### The share of Ge replaced by C at which Si3Ge (R-3) reaches a target mean nearest-neighbour distance

At which share of Ge replaced by C does the mean nearest-neighbour distance of Si3Ge (R-3) come to 2.2455 Å? We accept results within 0.0300 Å. The calculations use PBE in GPAW. The runs are limited to 0, 25, 50, 75 and 100 %.

At 0 %, the first run gives 2.3714 Å. The search started at one end of the range, and the result was too high. That leaves only the settings on one side. I chose 50 % for the next run. The result was 2.1348 Å. Fitting a straight line to the last two runs, we expect the target at about 27 %. We run at 25 %, as close as we can get. The result is 2.2474 Å. This result is within the tolerance. The search took three runs in total.